## Search over biaxial strain in the (001) plane for the target volume per atom of Sr2TaRuO6 (P4/mmm)

This search looks for the biaxial strain in the (001) plane at which the volume per atom of Sr2TaRuO6 (P4/mmm) comes to 12.583 Å³, within 0.020 Å³, using PBEsol in VASP 6.6.1. The search is limited to the settings -0.8, 0, +0.8 and +1.6 %.

The first run, at -0.8 %, gives 12.420 Å³. The current result is too low, and stretching a crystal usually gives it more volume. The next run therefore uses 0 % and yields 12.580 Å³. The result matches the target of 12.583 Å³ within the tolerance, and the search stops after two runs.